**Searching crystals that contain tantalum for a target longitudinal speed of sound**

To identify which of 12 crystals that contain tantalum has a longitudinal speed of sound of 6.34 km/s within 0.08 km/s, we calculate the candidates one at a time with PET-OMAD-S in UPET.

Earlier calculations provide the mean nearest-neighbour distance for every candidate, as the following table shows.

| candidate | structure | mean nearest-neighbour distance (Å) |
|---|---|---|
| TaNb3V2C6 | C2/m | 2.13 |
| HfTaC2 | R-3m | 2.24 |
| HfTa3C4 | I4/mmm | 2.23 |
| Ta2PtW | P4/mmm | 2.78 |
| TiTaAl2 | P4/mmm | 2.79 |
| Ta3NbC4 | I4/mmm | 2.22 |
| Ta2AlCu | Pmmm | 2.72 |
| Ta2Al5Pt | P4/mmm | 2.71 |
| Ta2NbSi6 | C222 | 2.57 |
| TaAl2BiO8 | P2 | 1.91 |
| Ta2W2Si5Ge3 | Pm | 2.65 |
| TaSbO5 | Pm | 1.92 |

In earlier results for crystals that contain tantalum, the longitudinal speed of sound is mostly lower where the mean nearest-neighbour distance is larger. This guides which candidate we examine next.

We start with Ta2Al5Pt, whose longitudinal speed of sound comes out at 5.12 km/s. To bring the value up, we select HfTa3C4, whose mean nearest-neighbour distance of 2.23 Å is smaller, and obtain 5.94 km/s. The straight line through the last two results meets the target at a mean nearest-neighbour distance of about 2.00 Å, so TaSbO5, with 1.92 Å, comes next. It gives 6.39 km/s. This crystal meets the requirement, and no further candidates need checking.